Among 10 crystals that contain bismuth, one with a band gap of 0.957 eV, within 0.070 eV, is to be found. Candidates are calculated one at a time with SCAN in VASP. The geometries used here come from an earlier relaxation with PBEsol. The mean atomic mass of each candidate is already known and is listed below.

| candidate | structure | mean atomic mass (u) |
|---|---|---|
| La2BiSb | P4/mmm | 152.1 |
| AuBiSe2 | P3m1 | 141.0 |
| ScAlBi2O6 | C2/m | 58.6 |
| K2CuBiI6 | Fm-3m | 111.2 |
| CaMg2BiAs | P3m1 | 74.5 |
| Ni2AuBi | Heusler | 130.8 |
| InAgBi | Imm2 | 143.9 |
| KLiBi2O6 | R32 | 56.0 |
| Ba2TaBiO6 | Amm2 | 76.1 |
| LiHf2BiO6 | I-42m | 66.9 |

The choice was guided by earlier results for crystals that contain bismuth: where the mean atomic mass is higher, the band gap is mostly smaller. K2CuBiI6 is calculated first. Its band gap comes out as 0.243 eV. Too low. Next comes CaMg2BiAs, whose mean atomic mass is lower (74.5 u). Result: 0.935 eV. This crystal meets the target. The search was completed in two runs.